The aim of this part was to find the strain along [110] under uniaxial stress at which the volume per atom of Ba2TiSnO6 (Fm-3m) reached 13.32 Å³, within 0.02 Å³. To answer this, calculations were run with PET-MAD-S 1.6 in UPET 0.3.1. For this question, the available settings were -4.5, -3, -1.5 and 0 %, and each run used one of these values.

A first run was made at -3 %. It gave 13.21 Å³.

At this point the value was too low. From physics, stretching a crystal usually gives it more volume. Following this, -1.5 % was run next and gave 13.31 Å³.

This result was close enough to the target of 13.32 Å³, and the search was stopped after two runs.